# A screen of crystals that contain indium for a chosen density

Calculations with PBEsol in GPAW, performed for one candidate at a time, were used to find which of 14 crystals that contain indium has a density of 7.1 g/cm³, within 0.3 g/cm³.

The mean atomic mass of each candidate is already known and listed below.

| candidate | mean atomic mass (u) |
|---|---|
| AlIn3O6 (R3) | 46.7 |
| ScAl2InN4 (P2/m) | 33.7 |
| InF3 (R-3c) | 43.0 |
| Li3In2 (R-3m) | 50.1 |
| CsKInAgCl6 (P4_2/mmc) | 60.7 |
| In4Ag (I4_1/a) | 113.4 |
| InAu (Imma) | 155.9 |
| Ga3In3Sb4As2 (Cm) | 99.2 |
| AlInSe3 (R-3) | 75.7 |
| InAgAu2 (P-6m2) | 154.2 |
| In2SbAs (P-6m2) | 106.6 |
| In8AsP7 (R3) | 75.6 |
| In2Cu (antifluorite) | 97.7 |
| Ga3In5Se8 (C2) | 88.4 |

The choice of the next candidate was based on earlier results for crystals that contain indium, in which a higher mean atomic mass mostly accompanies a higher density.

We began with In8AsP7, whose density comes out as 5.4 g/cm³.

Next, Ga3In3Sb4As2 was chosen for its higher mean atomic mass of 99.2 u, since the previous value was too low. It yields 5.6 g/cm³.

Being too low, the value calls for a higher mean atomic mass. For In4Ag, with 113.4 u, the result is 7.9 g/cm³.

Following the linear estimate of about 108.5 u for the mean atomic mass, the next candidate was In2SbAs (106.6 u), which yields 7.0 g/cm³.

Accordingly, this is the crystal being sought, found after four runs.